Target minimum direct gap in crystals that contain oxygen

The search looks among 14 crystals that contain oxygen for one with a minimum direct gap of 1.55 eV ± 0.20 eV. Candidates are calculated one by one with PBE+D3 in ABINIT. Lattice parameters and atomic positions were fixed at the values from a PBEsol relaxation. Known values of mean atomic mass for all candidates:

```
candidate                  mean atomic mass (u)
GeO2 (P3_221)                             34.88
SiO2 (Ima2)                               20.03
SnO2 (P3_221)                             50.24
LiIO3 (P6_3)                              36.37
K2Al2Sb2O7 (P-3m1)                        37.51
SnO2 (Imma)                               50.24
Mg5CdO6 (C2/m)                            27.49
SiO2 (P3_221)                             20.03
GaIn3O6 (R3)                              51.02
LaAlO3 (cubic perovskite)                 42.78
LiH2IO (Cmcm)                             30.37
CO2 (Ima2)                                14.67
MgO (rock salt)                           20.15
KLi3GeO4 (P-1)                            21.84
```

For crystals that contain oxygen, earlier results indicate that the minimum direct gap is mostly smaller where the mean atomic mass is higher. The choice of candidates follows this trend.

The search begins with LiIO3, which gives 3.51 eV. Above target, so the search moves to GaIn3O6, with a higher mean atomic mass (51.02 u), and obtains 1.55 eV. This crystal fits the requirement within the tolerance, which completes the search after two runs.